The lattice parameter c of Al2SbAs (P4/mmm) should come to 5.468 Å, within 0.006 Å. I search over the pressure, with PET-OMAD-S in UPET. Runs are possible at 0, 1, 2 and 4 GPa only.

At 4 GPa the result is 5.386 Å. I need to correct a value that is too low. Given that pressure usually shortens the lattice parameters, the setting to try is 2 GPa. It yields 5.425 Å.

From a straight line through the last two runs: about −0.2 GPa. Next run at 0 GPa, the closest I can use. Result: 5.478 Å. Bracketed by 0 GPa and 2 GPa. I try 1 GPa, which lies between, and get 5.449 Å. The results for 0 GPa and 1 GPa lie on either side of 5.468 Å, and these two settings are neighbours. Both are outside the tolerance, so the search stops here. 0 GPa comes closest, with 5.478 Å. A linear estimate gives 0.3 GPa for the target.